Using VASP 6.6.1 with PBEsol, we search for the biaxial strain in the (001) plane at which the strain normal to the plane of In3AsN2 (Imm2) equals 2.76 % within 0.30 %. The set of available settings is limited to -2, -1, +1 and +2 %.

At -1 %, the first calculation gives 1.37 %. The current value is too low, and a crystal that is stretched in a plane usually gets thinner across it. This points towards -2 %, where the result is 2.67 %. The target of 2.76 % is met within the tolerance, and the search ends here.